Which of 12 crystals of space group I-4m2 has a transverse speed of sound of 2.498 km/s, to within 0.060 km/s? The transverse speed of sound is obtained candidate by candidate from PBEsol calculations in VASP 6.6.1.

The table below lists the volume per atom of each candidate, taken from earlier calculations.

| candidate | volume per atom (Å³) |
|---|---|
| Al2InAs2N | 18.96 |
| LuTaO4 | 13.97 |
| Al2GaBiAs2 | 25.59 |
| AlB2As3 | 16.46 |
| AlGa2As2N | 18.41 |
| KLiCdTe2 | 30.19 |
| Cd2HgSe3 | 28.52 |
| Al2GaSb3 | 29.10 |
| MgHg2S3 | 24.45 |
| In2AgAsSe2 | 27.67 |
| BeCd2Se3 | 24.02 |
| Mg4CdS5 | 22.96 |

The choice of candidates rests on a trend seen in earlier results for crystals of space group I-4m2, where a larger volume per atom mostly comes with a lower transverse speed of sound.

1. The search begins with Al2InAs2N, whose transverse speed of sound comes out as 2.696 km/s.
2. The value lies above the target. The search therefore moves to Mg4CdS5, with a larger volume per atom of 22.96 Å³, and obtains 2.590 km/s.
3. Following a straight line through the two most recent results leads to a volume per atom near 26.43 Å³. The next candidate is therefore Al2GaBiAs2, at 25.59 Å³, giving 2.485 km/s.

This crystal is therefore the one sought, and the search ends.